The question is at which strain along [1-100] under uniaxial stress the mean nearest-neighbour distance of LiAg2 (P-62m) reaches 2.687 Å, within 0.003 Å. This is answered by calculations with PBE in GPAW. The available settings are limited to -3.6, -2.4, -1.2 and 0 %.

The initial run was done at -1.2 % and yields 2.705 Å. The value so far is too high. Since stretching a crystal usually moves its atoms apart, the next run uses -2.4 %, which gives 2.693 Å.

Moving in the same direction, a run at -3.6 % was made, since the last step did not go far enough. It yields 2.679 Å. Neither -3.6 % nor -2.4 % gives a result within tolerance, although the target of 2.687 Å lies between them and no setting exists in between. The nearer of the two is -2.4 %, at 2.693 Å. Interpolating linearly, the target would be reached at about -2.9 %.